**The bulk modulus of crystals of space group P-3m1 that contain chlorine: selecting a candidate with a desired value**

The aim here is to identify, among 9 crystals of space group P-3m1 that contain chlorine, a crystal whose bulk modulus equals 34 GPa within 2 GPa. Candidates are calculated one after another with PET-OMAD-S in UPET.

The formation energy of each candidate is known from earlier calculations and is listed below.

| candidate | formation energy (eV/atom) |
|---|---|
| NaAgCl2 | −1.121 |
| Cs2ScCuCl6 | −1.840 |
| Na2InCl3 | −1.461 |
| Sc3Ge2Cl | −1.013 |
| CsRb2Cl3 | −1.952 |
| Y3Si2Cl | −1.034 |
| Sc3C2Cl | −1.072 |
| Cs2RbCl3 | −1.972 |
| Sc3Si2Cl | −0.906 |

Earlier results for crystals of space group P-3m1 that contain chlorine show that those with a higher formation energy mostly have a higher bulk modulus, and this guides the choice of candidates.

The first calculation, for CsRb2Cl3, gives a bulk modulus of 19 GPa.

Since the value falls short of the target, the next candidate should have a higher formation energy. The choice falls on Cs2ScCuCl6 (−1.840 eV/atom), which gives 17 GPa.

Contrary to the rule of thumb, the calculation for Cs2ScCuCl6 moves the result away from the target, so factors other than the formation energy must play a part. The search continues. Being too low, this value points to a crystal with a higher formation energy. NaAgCl2, with −1.121 eV/atom, is calculated next and gives 35 GPa.

This crystal is therefore the one sought, and the search ends.